Choice of pressure for a target mean nearest-neighbour distance in W (bcc)

Task: find the pressure that brings the mean nearest-neighbour distance of W (bcc) to 2.748 Å (tolerance 0.002 Å). Method: PET-OMat-S, program: UPET. Admissible settings: 0, 4, 8 and 12 GPa. No intermediate values can be computed.

The first run, at 12 GPa, gives 2.725 Å.

The last result is too low, and pressure usually brings the atoms closer together. Accordingly, 4 GPa is tried next. It yields 2.747 Å.

The deviation from the target 2.748 Å is within the tolerance. The search ends here.